Suppose we need the density of CoO (R-3m) to be 6.744 g/cm³, within 0.010 g/cm³. Calculations with PBE in VASP tell us which biaxial strain in the (0001) plane achieves this. Calculations are available only at the following settings: -3, -2, -1 and 0 %.

At -2 %, the first run gives 6.902 g/cm³.

With the result too high, we can rely on a simple physical fact: stretching a crystal usually lowers its density. The setting that this suggests next is 0 %, and it gives 6.749 g/cm³. This is close enough to 6.744 g/cm³ to end the search, which took two runs in total.